Finding the share of K replaced by Rb that gives K2SeBr6 (I4/mmm) the wanted volume per atom

This search concerns K2SeBr6 (I4/mmm). We want the share of K replaced by Rb at which its volume per atom is 34.56 Å³, within 0.08 Å³. All runs use PBE in VASP. Pick the setting from this list: 0, 25, 50, 75 and 100 %. Other values cannot be run.

First we calculate at 100 %. This gives 35.54 Å³.
The result of the first run, at an end setting, is too high. This leaves settings on one side only. So 75 % is the next choice. It gives 35.14 Å³.
From the last two runs, a straight line points to about 39 %. We use 50 %, the nearest available setting. The result is 34.75 Å³.
The step helped, but not enough. The next run is further on, at 0 %. It gives 33.94 Å³.
The results at 0 % and 50 % bracket the target. Next we run at 25 %, between the two. It gives 34.34 Å³.
Settings 25 % and 50 % sit next to each other. The target 34.56 Å³ falls between their results. Neither is close enough. The nearer one is 50 %, with 34.75 Å³. Drawing a line between them, we reach the target at about 38 %.